Films that contain zinc: selection by electron affinity

Among 8 films that contain zinc, one is sought whose electron affinity lies within 0.04 eV of 4.51 eV. The electron affinity is obtained candidate by candidate from LDA calculations in CP2K 2026.2. The calculations start from structures relaxed beforehand with HSE06.

Earlier calculations give the band gap of every candidate, as set out in the following table.

```
candidate,crystal structure,film,band gap (eV)
ZrZnN2(11-20),P3m1,9.8 Å,2.2
Zn4CdTeSe4(010),Imm2,4.1 Å,1.6
Zn2Cd3Te3S2(11-20),R3m,8.5 Å,1.5
HgZnTe2(110),I-42d,8.9 Å,1.2
Zn3HgS4(11-20),P3m1,9.6 Å,1.6
Y2ZnNiO6(11-20),R-3,5.4 Å,0.4
Mg2ZnCdO4(11-20),P3m1,5.0 Å,1.5
Zn2GaNO2(100),Cmc2_1,9.6 Å,1.4
```

For films that contain zinc, earlier calculations indicate that the electron affinity is mostly smaller where the band gap is larger. The selection of candidates follows this trend. The first candidate is Mg2ZnCdO4(11-20), with an electron affinity of 4.21 eV. The result falls short of the target. The next candidate is therefore Zn2GaNO2(100), whose band gap is smaller at 1.4 eV, and it yields 4.50 eV. As the value meets the target of 4.51 eV within the tolerance, the search ends with this crystal.